I tried to determine the pressure at which V3Ga (Pm-3n) reaches a density of 7.18 g/cm³, allowing a deviation of 0.05 g/cm³. All runs were done with PBE in Quantum ESPRESSO. The settings available to me were 0, 4, 8 and 16 GPa, and no others.

For a starting point I chose 0 GPa. This gave 6.74 g/cm³. The value so far was too low. Since pressure raises the density, I moved to 8 GPa, which gave 7.04 g/cm³.

The last step went the right way but not far enough, so I went further on to 16 GPa. This gave 7.30 g/cm³. So the search ended here. The settings 8 GPa and 16 GPa are next to each other, and their results bracket 7.18 g/cm³ without either being close enough. I report 16 GPa as the closest, with 7.30 g/cm³. Drawing a straight line between the two results, I estimate that the target would be reached at about 12.3 GPa.